# Share of Cd replaced by Zn needed for a given lattice parameter a in Cd5HgS6 (Pm)

We look for the share of Cd replaced by Zn that brings the lattice parameter a of Cd5HgS6 (Pm) to 6.832 Å, within 0.020 Å, using MACE-MPA-0+D3(BJ) calculations in MACE. Only the settings 0, 20, 60, 80 and 100 % are available for runs.

At 20 % the first run gives 7.118 Å. This is too high, and one run does not show which way to go. A second run at 0 % gives 7.201 Å.

By a straight line through the last two points, the target lies at about 89 %. 80 % is nearest and gives 6.831 Å. The result is close enough to 6.832 Å, and the search is complete after three runs.

Every run made so far is collected below, earliest first.

| share replaced (%) | a (Å) |
|---|---|
| 20 | 7.118 |
| 0 | 7.201 |
| 80 | 6.831 |